# Finding the thickness of a film with (10-10) faces that gives Al (hcp) the surface energy we want

Which thickness of a film with (10-10) faces gives Al (hcp) a surface energy of 0.819 J/m², to within 0.006 J/m²? We find out by calculating with PBE in FLEUR. We can only run calculations at 4.9, 7.4, 9.9 and 12.4 Å, so those are the settings we have to work with.

Running first at 7.4 Å, we get 0.807 J/m². That lands below the target. To see which way to go, we run a second time at 4.9 Å and get 0.725 J/m².

That step goes the wrong way, so we cross over to 9.9 Å, on the other side, and get 0.822 J/m². The run at 9.9 Å gives 0.822 J/m², and that meets the target.